For AlIn2Sb2As (P3m1), we look for the biaxial strain in the (0001) plane at which the density equals 5.15 g/cm³ within 0.01 g/cm³. Each run uses PBEsol in GPAW 26.7.0. We can run the calculation only at -1.2, 0, +1.2 and +2.4 %.

A first calculation at 0 % returns 5.24 g/cm³. The value so far is too high. Since stretching a crystal usually lowers its density, the next run moves to +2.4 %, which gives 5.07 g/cm³.

The last two runs, joined by a straight line, point to roughly +1.3 %. We choose +1.2 %, the nearest available setting, and find 5.15 g/cm³. The result is close enough to the target of 5.15 g/cm³, so no further run is needed.